This section searches 10 crystals that contain tin for a maximum zone-centre phonon frequency without LO shift of 741.14 cm⁻¹, within 20.00 cm⁻¹. Calculations are done individually with SevenNet, using SevenNet-l3i5+D3(BJ).

For all candidates the mean atomic mass is available in advance:

| candidate | structure | mean atomic mass (u) |
|---|---|---|
| Sr2SnPbF8 | P4mm | 54.43 |
| Cd3Sn3Se5S | P3m1 | 93.36 |
| ZnSnO2 | P2_1/m | 54.02 |
| Sn3N4 | P6_3/m | 58.88 |
| Ti2SnPb3O9 | Cm | 65.34 |
| SnO2 | rutile | 50.24 |
| Hf2SiSnO8 | I-4m2 | 52.65 |
| HfSnSe3S | P3m1 | 94.36 |
| NaScSn2O6 | P4/mmm | 40.14 |
| SiGeSn2O8 | I-4 | 38.84 |

In earlier results for crystals that contain tin, mean atomic mass and maximum zone-centre phonon frequency without LO shift mostly change in opposite directions. Candidates are chosen accordingly. The search starts with NaScSn2O6, which gives 822.73 cm⁻¹. Too high. Moving to a higher mean atomic mass, the next run is SnO2 (mean atomic mass 50.24 u), with a result of 743.69 cm⁻¹. This crystal is the one sought, and the search ends.